Among 12 crystals that contain niobium, we seek one whose shear modulus is 27.35 GPa within 6.00 GPa, calculating candidates one by one with optB88-vdW in CP2K.

Earlier calculations give the volume per atom of each candidate, listed in the table below.

```
candidate           volume per atom (Å³)
NbWMo6 (Pmmm)                     16.220
NbMo3 (P4/mmm)                    16.462
TaNb (CsCl type)                  18.102
NbWMo2S8 (P-6m2)                  18.560
NbP (WC type)                     16.310
NbWTe2Se2 (P3m1)                  25.084
NbC (rock salt)                   11.449
NbN (NiAs type)                   10.778
NbMoN2 (P-6m2)                    10.725
NbWSe2S2 (P3m1)                   20.490
NbZn3 (Cu3Au type)                15.411
KNbCl6 (F-43m)                    29.093
```

Earlier results for crystals that contain niobium show that those with a larger volume per atom mostly have a lower shear modulus, and this guides the choice of candidates. The search opens with NbZn3, at 69.24 GPa. Since the result exceeds the target, the next choice is TaNb, whose volume per atom of 18.102 Å³ is larger. It yields 42.04 GPa. The last two results, taken along a straight line, suggest a volume per atom of roughly 19.555 Å³. Among the candidates left, NbWSe2S2 with 20.490 Å³ is the closest match and gives 29.67 GPa. This is the crystal sought, and the search ends.